The target is a minimum direct gap of 0.574 eV for SrSnS3 (R3m), with a tolerance of 0.010 eV. The setting varied is the pressure. Each run uses rev-vdW-DF2 in VASP 6.6.1. Calculations are available only at 0, 1.5, 3, 4.5 and 6 GPa.

Run 1 is at 6 GPa and gives 0.855 eV. A value that is too high came from the first run. That run used a setting at the end of the range. The remaining candidates all lie on one side. 3 GPa comes next. The result is 0.716 eV. By a straight line through the last two results, the target lies at about -0.1 GPa. Of the available settings, 0 GPa is nearest. It yields 0.573 eV. The tolerance is met. The search took three runs in total.